**Search for a target ionisation energy among films that contain selenium**

The aim is to find, among 13 films that contain selenium, one with an ionisation energy of 5.52 eV to within 0.05 eV. Candidates are calculated one after another using PBEsol in GPAW. Each candidate's band gap, from earlier calculations, appears in the table below.

```
candidate          crystal structure                     film  band gap (eV)
MgZnSe2(110)                   I-42d                    6.2 Å            2.3
MgZn3SeS3(010)                    Cm                    5.8 Å            2.7
CdHg2Se3(11-20)                 P3m1                    8.7 Å            0.8
Ag2Se(100)                      Cmcm                    9.2 Å            1.3
BaSe(001)                  rock salt                    6.6 Å            2.0
Na2Li2TeSe(11-20)                R3m                    7.1 Å            2.2
MgCdSe2(11-20)                  P3m1                   10.7 Å            1.9
ZnSe(11-20)                 wurtzite                    7.9 Å            2.2
Cd2HgTe2Se(11-20)               P3m1                    6.7 Å            1.2
Cd5Se2S3(110)                      –  10 Å, Se at the surface            1.3
Mg4TeSeS2(11-20)                P3m1                    6.3 Å            2.6
Cd2SeS(11-20)                    R3m                    6.3 Å            1.6
Pb3Te2Se(10-10)                P-3m1                    7.7 Å            0.5
```

Previous results show a trend within films that contain selenium: a larger band gap mostly goes with a higher ionisation energy. The search uses this to choose.

First in line is Mg4TeSeS2(11-20). Its calculated ionisation energy is 5.74 eV. This is too high, so a crystal with a smaller band gap comes next: MgZnSe2(110), whose band gap is 2.3 eV. It gives 5.87 eV. Contrary to the rule of thumb, MgZnSe2(110) gives a value further from the target, which shows that the band gap is not the only factor. Further candidates are calculated. A smaller band gap is needed after this high result, and MgCdSe2(11-20), at 1.9 eV, is calculated next, giving 5.92 eV. The result for MgCdSe2(11-20) moved away from the target, against the rule of thumb, so the band gap is not all that determines the outcome. The search continues. Because the last result is too high, Ag2Se(100) is chosen next for its smaller band gap, 1.3 eV. It yields 5.49 eV. This crystal is therefore the one sought, and the search ends.